I wanted to find the share of Zr replaced by Hf at which ZrAlN2 (P-3m1) had a volume per atom of 10.419 Å³, to within 0.010 Å³, and ran PET-OMat-S calculations in UPET 0.3.1 to find it. I was limited to runs at 0, 25, 50, 75 and 100 %, so no intermediate settings were tried.

My first run was at 75 %. It gave 10.478 Å³. The value was above the target, but a single run gave no direction, so I tried 100 % as well. That gave 10.414 Å³. That matched the target of 10.419 Å³ within the tolerance, so I stopped. By interpolation between the runs, the value of exactly 10.419 Å³ corresponded to roughly 98.0 %.